### Looking through crystals of space group R32 for a given maximum zone-centre phonon frequency without LO shift

Using rigid-ion Morse in LAMMPS, we calculate the maximum zone-centre phonon frequency without LO shift of 10 crystals of space group R32 one by one until a value of 864.52 cm⁻¹, within 5.00 cm⁻¹, is found. For every candidate we already know the mean atomic mass, as given in the following table.

| candidate | mean atomic mass (u) |
|---|---|
| BaTiAl2O6 | 33.5 |
| BaAl2SnO6 | 40.6 |
| SrAl2SnO6 | 35.6 |
| MgSnO3 | 38.2 |
| MgSiO3 | 20.1 |
| SrZrAl2O6 | 32.9 |
| BaSc2SnO6 | 44.2 |
| MgGeO3 | 29.0 |
| ZnSnO3 | 46.4 |
| CaTiAl2O6 | 23.8 |

Among crystals of space group R32, a higher mean atomic mass mostly goes with a lower maximum zone-centre phonon frequency without LO shift, as earlier results show. This tells us which candidates to try first.

For MgSnO3, the first candidate, the calculation yields 765.16 cm⁻¹. The result lies below the target, and we therefore turn to a crystal with a lower mean atomic mass: MgSiO3, whose mean atomic mass is 20.1 u. It gives 914.38 cm⁻¹. If the value changed linearly with the mean atomic mass, the target would lie at about 26.1 u. Of the candidates still open, CaTiAl2O6 (23.8 u) is the closest, and it gives 878.57 cm⁻¹. This is too high, so the next candidate should have a higher mean atomic mass. We take MgGeO3, with a mean atomic mass of 29.0 u, and obtain 847.12 cm⁻¹. Here the search stops with no hit. The rule behind the search, applied to the results gathered so far, calls for a mean atomic mass between 23.8 u and 29.0 u. No candidate left untried lies between these bounds. The best result obtained is still that of CaTiAl2O6, which gave 878.57 cm⁻¹.